On the strain along [111] under uniaxial stress at which Ni3Ge (Cu3Au type) attains a set volume per atom

At which strain along [111] under uniaxial stress does the volume per atom of Ni3Ge (Cu3Au type) come to 11.53 Å³, within 0.01 Å³? Calculations with MACE-MPA-0, run in MACE 0.3.16, are used to answer this. Runs are restricted to the settings 0, +0.8, +1.6 and +2.4 %.

The search begins at 0 %, which gives 11.44 Å³. So far the result is too low. It is known that stretching a crystal usually gives it more volume. The next setting was therefore +0.8 %, which gave 11.48 Å³. The last two runs, joined by a straight line, point to about +1.80 %. At +1.6 %, the nearest available, 11.53 Å³ is obtained. This result lies within the tolerance, so no further runs are needed. Total: three runs.